We calculate the density of states near the Fermi level of 14 crystals that contain tantalum one by one with LDA in SIESTA until one lands within 0.02 states/eV per atom of 0.26 states/eV per atom. A prior r2SCAN relaxation fixes the structures used here. Each candidate's mean atomic mass is already known and appears below.

| candidate | structure | mean atomic mass (u) |
|---|---|---|
| Ti2TaPd3Ge3 | Amm2 | 90.4 |
| Ba2TaFeO6 | P4/mmm | 60.7 |
| Ta2VMo3 | P4/mmm | 116.8 |
| Ta2SiC | Pmmn | 100.5 |
| TiTaNbN3 | P3m1 | 60.6 |
| TiTa3C2 | P3m1 | 102.5 |
| TaWMo4 | Cmmm | 124.8 |
| HfTa3Al2C2 | P3m1 | 99.9 |
| TaO2 | rutile | 71.0 |
| TaNbN2 | Pmm2 | 75.5 |
| TaAlRu2 | Heusler | 102.5 |
| Ta4NbC4 | I4/m | 96.1 |
| TaNbSe8 | P422 | 90.6 |
| Ta2NbRu3 | P4/mmm | 126.3 |

Among crystals that contain tantalum, those with a higher mean atomic mass mostly have a higher density of states near the Fermi level, according to earlier results. We use this to choose the next candidate.

The first calculation, for Ta4NbC4, returns a density of states near the Fermi level of 0.36 states/eV per atom. Too high. The next choice is Ti2TaPd3Ge3, with a lower mean atomic mass of 90.4 u, and it returns 0.52 states/eV per atom. The value for Ti2TaPd3Ge3 goes the wrong way despite its mean atomic mass. The rule of thumb has limits, and the search carries on. To bring the value down, we pick a crystal with a lower mean atomic mass, Ba2TaFeO6 at 60.7 u. It gives 0.25 states/eV per atom. This crystal meets the target of 0.26 states/eV per atom, so the search ends after three runs.